### The volume per atom of crystals of space group R-3m and the search for a target value

Among 12 crystals of space group R-3m, we search for one with a volume per atom of 22.17 Å³ within 0.70 Å³, calculating each candidate separately with PBEsol in the unnamed plane-wave code. Below, the table lists the mean atomic mass of each candidate, which is already known.

```
candidate  mean atomic mass (u)
InSb3                    120.03
Hf                       178.49
MgIn2N2                   56.39
NbZn3Ga3                  71.17
B4C                       11.05
LiHF2                     11.49
Zr                        91.22
Zr2C                      64.82
Br                        79.90
PdPt                     150.75
Ca2BBrN2                  33.15
TiS                       39.96
```

For crystals of space group R-3m, earlier results show that a higher mean atomic mass mostly goes with a larger volume per atom, and the choice of candidates followed this trend.

We start with B4C, which gives a volume per atom of 7.32 Å³. The result is below the target, so we choose a crystal with a higher mean atomic mass, namely InSb3 (120.03 u). It gives 28.63 Å³. The last two results give a linear estimate of about 86.99 u for the mean atomic mass. Among the candidates left, Zr is closest with 91.22 u, and its result is 22.23 Å³. This is within the tolerance, and the search ended after three runs with this crystal.